Which crystal to pick among crystals that contain tin for a target volume per atom

Among 14 crystals that contain tin, the task is to find one with a volume per atom of 13.37 Å³, within 0.60 Å³. Candidates were run with PBE in CP2K, one by one.

The mean atomic mass of every candidate is already known and is listed below.

| candidate | mean atomic mass (u) |
|---|---|
| CdSnF6 (R-3) | 43.14 |
| MgSn5O6 (Cm) | 59.49 |
| PtSn4 (Ccce) | 133.98 |
| CdSnPb4Te6 (P-3m1) | 152.13 |
| Ba2TiSnO6 (P4/mmm) | 53.72 |
| Si5Ge2Sn5 (Pmm2) | 73.27 |
| Si4Ge2SnC (P3m1) | 48.54 |
| GeSn (wurtzite) | 95.67 |
| Ni3Au3Sn2 (Pm) | 125.55 |
| Ge5Sn3 (P3m1) | 89.91 |
| Sr2TiSnO6 (I4/m) | 43.78 |
| TaInSn2O6 (P4/mmm) | 62.92 |
| AgSnTeSe (R3m) | 108.29 |
| Hf6Sn2B (P-62m) | 146.57 |

Earlier data on crystals that contain tin point the way here. Those with a higher mean atomic mass mostly show a larger volume per atom.

A first calculation for Si5Ge2Sn5 yields a volume per atom of 27.33 Å³. Above the target, so the search turns to a lower mean atomic mass. For Sr2TiSnO6, with a mean atomic mass of 43.78 u, the result is 13.15 Å³. The search is finished: this is the crystal that was sought, found after two runs.